For HfTi3O8 (Cmmm), the strain normal to the plane is to be brought to 0.528 %, within 0.050 %, by varying the biaxial strain in the (010) plane. Calculations with PBEsol in VASP supply the values. Calculations are available only at -1.5, -0.75, +0.75 and +1.5 %.

Starting at +0.75 %, the calculation returns -0.247 %.

The current result is too low, and a crystal that is stretched in a plane usually gets thinner across it. This points to -0.75 % as the next setting. The run there gives 0.251 %.

A straight line through the last two runs reaches the target at about -1.58 %. The nearest available setting is -1.5 %, which gives 0.505 %.

With the target at 0.528 %, the result falls within the tolerance. The search therefore stops.